The question is which of 11 crystals of two elements has an effective electron mass of 3.541 mₑ, within 0.020 mₑ. We calculate the effective electron mass one candidate at a time with PBE in CP2K. From earlier calculations, the candidates have the following values of minimum direct gap:

| candidate | structure | minimum direct gap (eV) |
|---|---|---|
| PtP2 | Pa-3 | 1.545 |
| BaSe | rock salt | 2.175 |
| BaO2 | I4/mmm | 2.291 |
| CdSe | wurtzite | 0.517 |
| ScF3 | Pnma | 5.681 |
| RuP2 | Pnnm | 0.951 |
| CdSb2 | Pna2_1 | 0.527 |
| Si11Ge3 | Imm2 | 0.520 |
| SiSn | R3m | 0.393 |
| AlSb | wurtzite | 0.936 |
| Li2O | antifluorite | 5.146 |

For crystals of two elements, earlier results point to a trend: the minimum direct gap and the effective electron mass mostly rise together. So a larger minimum direct gap suggests a larger effective electron mass, and we pick accordingly. For the first candidate, Li2O, the effective electron mass is 0.660 mₑ. The result is below target, so a larger minimum direct gap is called for. ScF3 has 5.681 eV and comes out at 3.532 mₑ. So this is the one, and the search ends here.